PBE calculations in the unnamed plane-wave code, one candidate at a time, are used to find which of 9 crystals that contain yttrium has a volume per atom of 13.25 Å³ to within 0.20 Å³.

The mean atomic mass is already known for every candidate:

| candidate | mean atomic mass (u) |
|---|---|
| LaYNi2C4 (Pmm2) | 49.2 |
| YScAl2O6 (I-42m) | 28.4 |
| Y2TaPO8 (Cm) | 43.1 |
| YHF (half-Heusler) | 36.3 |
| Y5Si3H (P6_3/mcm) | 58.9 |
| Y2Sc3AlIn2N8 (Pmm2) | 42.6 |
| YCd4PO4 (P4/mmm) | 63.4 |
| YGa3O6 (R3) | 39.4 |
| Y2ScInN4 (R-3m) | 49.2 |

Earlier results for crystals that contain yttrium show that those with a higher mean atomic mass mostly have a larger volume per atom. This guides the choice of the next candidate.

The search starts at Y2Sc3AlIn2N8, which gives a volume per atom of 12.38 Å³. Below target. Next is Y2TaPO8, with a higher mean atomic mass of 43.1 u: 11.84 Å³. Y2TaPO8 went the wrong way despite its mean atomic mass, so the mean atomic mass alone does not decide. Continuing. To bring the value up, LaYNi2C4 is chosen for its higher mean atomic mass (49.2 u). Result: 13.17 Å³. The result is close enough to 13.25 Å³, and the search ends with this crystal.